Aim: find the biaxial strain in the (001) plane at which SiO2 (rutile) has an effective hole mass of 1.183 mₑ, within 0.005 mₑ. Method: PBEsol, run in VASP 6.6.1. The available settings are -3, -2, -1 and 0 %, and no others.

A first run is made at 0 %. It gives 1.220 mₑ. Since the first run sat at the edge of the available settings and its value was too high, the remaining settings all lie on one side. Of these, -1 % is tried next and gives 1.181 mₑ. That is within the tolerance, so the search ends here. An interpolation between the runs gives about -0.95 % for exactly 1.183 mₑ.